At which thickness of a film with (001) faces does the minimum direct gap of HfO2 (rutile) come to 3.35 eV, within 0.04 eV? Calculations with PBE, run in SIESTA, are used to find out. Results can only be obtained for 4.9, 8.1, 11.3 and 14.6 Å.

Starting at 14.6 Å, the result is 3.62 eV.

A value above the target from the first run, taken at an end of the range, leaves only one direction open. Next in that direction is 11.3 Å, with a result of 3.56 eV.

The change was in the right direction but insufficient. At 4.9 Å, further along, the result is 2.74 eV.

The results at 4.9 Å and 11.3 Å bracket the target. A run at 8.1 Å, which lies between them, gives 3.33 eV.

That is close enough to the target of 3.35 eV, and the search stops after four runs.